The goal is the biaxial strain in the (110) plane that brings the strain normal to the plane of AgGaS2 (I-42d) to 2.91 %, within 0.30 %. We calculate with PBEsol in the unnamed plane-wave code. The data set contains runs at -3, -1.5, +1.5 and +3 % only.

At +3 %, the first calculation yields -2.59 %. Because the value is too low and a crystal that is stretched in a plane usually gets thinner across it, the search chooses -1.5 % next. That run returns 1.43 %.

A straight line through the two latest runs hits the target at roughly -3.2 %. At -3 %, the nearest available setting, the result is 2.96 %. This value falls within the tolerance of the target, so the search ends here after three runs.